Setting the mean nearest-neighbour distance of MoTeSe (single layer) through the biaxial strain in its plane

Here is the question. At which biaxial strain in its plane does the mean nearest-neighbour distance of MoTeSe (single layer) reach 2.6264 Å, within 0.0030 Å? We answer it with Stillinger-Weber calculations in LAMMPS 22 Jul 2025. The catch is that runs exist for 0, +1.2, +2.4 and +4.8 % and for nothing in between.

At +4.8 %, the first run gives 2.6748 Å.

Right now we are too high. From physics, stretching a crystal usually moves its atoms apart. So the next run should use +1.2 %. That run gives 2.6272 Å. That is close enough to the target. The search took two runs.